# Which pressure gives BP (wurtzite) the band gap I wanted

I searched for the pressure at which the band gap of BP (wurtzite) comes to 0.669 eV, with a tolerance of 0.008 eV, running PBEsol in GPAW 26.7.0. My runs are limited to 0, 1.5, 3 and 6 GPa, with nothing in between.

First I tried 0 GPa. That gives 0.826 eV. With the first run placed at one end of the range of settings and its result too high, all remaining candidates lie on a single side. Among them, 3 GPa comes next, and it gives 0.745 eV. Linearly, the last two runs point to about 5.8 GPa. I used 6 GPa, the nearest available setting, which comes out at 0.668 eV. Since this is within the tolerance, I ended the search here.